Identifying a crystal with a set shear modulus among crystals of three elements

The aim is a shear modulus of 58 GPa (within 2 GPa) among 10 crystals of three elements. MACE-MPA-0 calculations in MACE 0.3.16 treat one candidate at a time.

From earlier calculations, the mean nearest-neighbour distance of every candidate is already known and is given in the following table.

| candidate | structure | mean nearest-neighbour distance (Å) |
|---|---|---|
| Ti3VO6 | R3 | 2.003 |
| CaIn2Se4 | I-42m | 2.674 |
| CaZnO2 | C2/m | 2.115 |
| In4Sb3P | P-43m | 2.714 |
| Zr3Ge4Sn | P-43m | 2.664 |
| YPdSn | half-Heusler | 2.900 |
| TiCdPd2 | P4/mmm | 2.749 |
| InPbSe2 | P4/mmm | 3.039 |
| CoRu2Mo | P4/mmm | 2.660 |
| Fe3Co2Pt | P4/mmm | 2.533 |

Within crystals of three elements, previous results link a larger mean nearest-neighbour distance mostly to a lower shear modulus. The next candidate is chosen with this in mind.

First in line is Zr3Ge4Sn, with a shear modulus of 4 GPa. Next is CaZnO2, whose mean nearest-neighbour distance of 2.115 Å is smaller. Its result is 52 GPa. Following a straight line through the last two results points to a mean nearest-neighbour distance of roughly 2.046 Å. The nearest candidate, Ti3VO6 with 2.003 Å, gives 57 GPa. This crystal is the one sought, and the search ends after three runs.